Among 9 crystals that contain oxygen, I searched for one whose band gap equals 1.877 eV to within 0.200 eV, using PBE+D3(BJ) calculations in GPAW 26.7.0, one candidate at a time. The structures used here are those obtained from an earlier relaxation with r2SCAN. The mean atomic mass of each candidate is already known and is listed in the following table.

```
candidate          mean atomic mass (u)
CdSnO3 (Pnma)                      55.8
MgO (rock salt)                    20.2
SiO2 (P6_222)                      20.0
Mg2ZnO3 (P-3m1)                    27.0
GeO2 (Pbcn)                        34.9
CaCdC2O6 (P2_1/c)                  27.3
ZnO (P4_2/mnm)                     40.7
BeO (P4_2/mnm)                     12.5
SnO2 (P3_221)                      50.2
```

In earlier results for crystals that contain oxygen, the ones whose mean atomic mass is higher mostly have a band gap that is smaller. This trend, which I apply only within crystals that contain oxygen, guided the choice.

1. Starting with ZnO, I obtain 0.801 eV.
2. To raise the result, I turned to GeO2, which has a lower mean atomic mass of 34.9 u. Its result is 1.825 eV.

The search therefore ends here, with this crystal as the one sought.